Picking out a crystal with the right substitution energy from copper-doped crystals

Our goal is a crystal with a substitution energy of 5.181 eV, within 0.200 eV, chosen from 10 copper-doped crystals. The calculations use PBE in VASP 6.6.1, and we run them for one candidate at a time. The following table gives one value per candidate: its distance to the site's neighbours, as found in earlier calculations.

```
candidate	crystal structure	defect	mean distance to neighbours (Å)
MgGa2O4	spinel	Cu-doped, cell of 28 atoms	2.00
Mg2ZnCdS4	I-42m	Cu-doped, +1.2% biaxial strain in the (001) plane, cell of 32 atoms	2.33
Fe6NiPt	Fm-3m	Cu-doped, cell of 32 atoms	2.61
AlRu	CsCl type	Cu-doped, cell of 32 atoms	2.65
Zn2SiSnO6	R3	Cu-doped, cell of 40 atoms	2.16
MnCoSb	half-Heusler	Cu-doped, cell of 24 atoms	2.59
PdSe2	Pa-3	Cu-doped, cell of 24 atoms	2.62
CoNi2RuSi8	Cmmm	Cu-doped, cell of 24 atoms	2.42
Fe3Co2Ni	P4/mmm	Cu-doped, cell of 24 atoms	2.49
Mg3Zn2O5	R-3m	Cu-doped, cell of 40 atoms	2.16
```

Let us use what is already known about copper-doped crystals. For these crystals, earlier results show that a larger distance to the site's neighbours mostly comes with a lower substitution energy, and this helps us decide which candidate to try.

First we take Cu-doped Fe3Co2Ni, for which the substitution energy is 0.385 eV.

Too low. So the next pick has a smaller distance to the site's neighbours. Cu-doped MgGa2O4, with 2.00 Å, gives 5.104 eV.

That is within the tolerance, which means we have found the crystal we wanted.